We search among 9 films that contain oxygen for one with an ionisation energy of 4.5 eV within 0.1 eV, computing one candidate after the other with RPBE in VASP. We take the crystal structures from an earlier relaxation with PBE. Earlier calculations give the band gap of each candidate, as the following table lists.

| candidate | crystal structure | film | band gap (eV) |
|---|---|---|---|
| InCu3O2(0001) | R-3m | 6.5 Å | 0.9 |
| AlInCu2O4(010) | C2/m | 7.7 Å | 0.3 |
| In2O3(0001) | – | 10 Å, In at the surface | 1.4 |
| Al2O3(100) | C2/m | 11.6 Å | 4.3 |
| AlInO3(11-20) | R3c | 10.4 Å | 1.8 |
| AlInCdO4(11-20) | R3m | 8.4 Å | 1.2 |
| TiSiO4(110) | I4_1md | 4.4 Å | 3.3 |
| BiAsO4(001) | I4_1/a | 5.9 Å | 2.6 |
| KSeClO3(001) | – | 7 Å, Se at the surface | 1.1 |

To choose candidates, we use a trend from earlier results: among films that contain oxygen, a larger band gap mostly comes with a higher ionisation energy. A first calculation for BiAsO4(001) yields 7.2 eV. The value lies above the target, so the next candidate has a smaller band gap: AlInCu2O4(010) at 0.3 eV, giving 4.5 eV. That matches the target 4.5 eV within the tolerance, and the search stops at this crystal after two runs.